The aim here is to identify, among 11 crystals of space group Cm that contain boron, a crystal whose volume per atom equals 8.7 Å³ within 0.5 Å³. Candidates are calculated one after another with SevenNet-0 in SevenNet.

The following table lists the candidates together with their known mean atomic mass.

\begin{tabular}{lr}
\hline
candidate & mean atomic mass (u) \\
\hline
Al4GaB3P8 & 29 \\
Al2B3P2N3 & 19 \\
Fe2CoPdB2 & 50 \\
MnFe2CoB2 & 41 \\
Al4GaB3As8 & 51 \\
In4BP5 & 62 \\
CrAlB3 & 22 \\
Al3InBP5 & 36 \\
Sc4InB2N7 & 30 \\
ScNb2VB4 & 41 \\
Al4GaB3Sb8 & 74 \\
\hline
\end{tabular}

The choice is guided by a trend in earlier results for crystals of space group Cm that contain boron: those with a higher mean atomic mass mostly show a larger volume per atom. Fe2CoPdB2 is calculated first and gives 9.9 Å³. To lower the result, the search moves to a lower mean atomic mass, selecting MnFe2CoB2 (41 u). The value obtained is 8.9 Å³. The calculation for MnFe2CoB2 gives 8.9 Å³, which meets the target after two runs.